## Which pressure gives K2NaBiF6 (P4/mmm) the density we want

This search looks for the pressure that gives K2NaBiF6 (P4/mmm) a density of 4.16 g/cm³, within 0.04 g/cm³. All runs use PBEsol in GPAW 26.7.0. Only a fixed set of settings is available for runs, namely 0, 1.5, 3 and 6 GPa.

The first result, at 0 GPa, is 3.76 g/cm³. Given that pressure raises the density, and with the last value too low, the search moves on to 1.5 GPa. That run gives 3.92 g/cm³. A straight line through the last two runs reaches the target at about 3.8 GPa. The nearest available setting is 3 GPa, which gives 4.05 g/cm³. We are closer but not yet there, so the next run goes further, to 6 GPa. It gives 4.26 g/cm³. The search ends without a match. The target of 4.16 g/cm³ lies between the results for 3 GPa and 6 GPa, which are neighbouring settings, but neither result is within the tolerance. The closest is 6 GPa with 4.26 g/cm³. A straight line between the two results would reach the target at about 4.6 GPa.

Here are all the runs described above, in the order we did them:

```
pressure (GPa)  density (g/cm³)
0                          3.76
1.5                        3.92
3                          4.05
6                          4.26
```